I have 11 crystals of space group P-6m2 to choose from and want one with a Debye temperature of 201 K, within 10 K. The Debye temperature is calculated with PET-OMat-S in UPET, candidate by candidate. From earlier calculations I already know the mean nearest-neighbour distance of each candidate:

| candidate | mean nearest-neighbour distance (Å) |
|---|---|
| Ta4VN5 | 2.20 |
| Nb5C2N3 | 2.25 |
| ZrTa4N5 | 2.23 |
| Sc2Te2Se | 2.80 |
| Cr6GeSn | 2.48 |
| NaSmNi4Si2 | 2.47 |
| Cr5W2N7 | 2.07 |
| BaAl9FeNi | 2.53 |
| Ti6SeS5 | 2.49 |
| Co5Ru3 | 2.52 |
| Ta2CrCN2 | 2.16 |

Among crystals of space group P-6m2, a larger mean nearest-neighbour distance mostly goes with a lower Debye temperature, as earlier results show. This tells me which candidate to try.

1. First I calculate Ta4VN5, which gives 601 K.
2. That is too high, so I turn to a crystal with a larger mean nearest-neighbour distance: Sc2Te2Se, whose mean nearest-neighbour distance is 2.80 Å. It gives 205 K.

That matches the target of 201 K, and I stop after two runs.